Using VASP with PBEsol, we calculate the maximum zone-centre phonon frequency without LO shift of 11 crystals that contain silver, one at a time, until one reaches 155.36 cm⁻¹ within 10.00 cm⁻¹. For each candidate, the mean nearest-neighbour distance is already known from earlier calculations:

| candidate | structure | mean nearest-neighbour distance (Å) |
|---|---|---|
| Cu2AgIr | I-4m2 | 2.6261 |
| Na2AgI3 | P-3m1 | 3.0983 |
| LaAgSb2 | P4/nmm | 3.0045 |
| AgBr | wurtzite | 2.6548 |
| K2AgP | Cmcm | 2.8734 |
| Ag3IBr2 | I4/mmm | 2.8110 |
| NaAgO | I4/mmm | 2.1406 |
| LiAgPd2 | Heusler | 2.6698 |
| Cu3AgBr4 | P-43m | 2.4568 |
| LiAgCl2 | R3m | 2.3976 |
| LiAgH2 | R-3m | 1.7498 |

For crystals that contain silver, earlier results suggest that the maximum zone-centre phonon frequency without LO shift is mostly lower where the mean nearest-neighbour distance is larger, and the search follows this trend. We start with LiAgH2, which gives 1704.74 cm⁻¹. To bring the value down, the search moves to a larger mean nearest-neighbour distance and takes LaAgSb2 (3.0045 Å), which gives 160.46 cm⁻¹. The search ends here, since this crystal is the one that matches 155.36 cm⁻¹.